For ZrNbN2 (P4/mmm), the biaxial strain in the (001) plane that gives a mean nearest-neighbour distance of 2.216 Å within 0.002 Å is determined with r2SCAN, using the unnamed plane-wave code. Only the settings 0, +1.2, +2.4 and +3.6 % are available for runs.

A value of 2.237 Å results from the initial run at +1.2 %. The value exceeds the target. Since the direction is not known from a single run, a second run is made at 0 %, giving 2.248 Å. A straight-line estimate through the last two points gives about +3.5 %. The nearest available setting is +3.6 %, and it yields 2.216 Å. With this, 2.216 Å is reached within the tolerance, and no further setting is tried.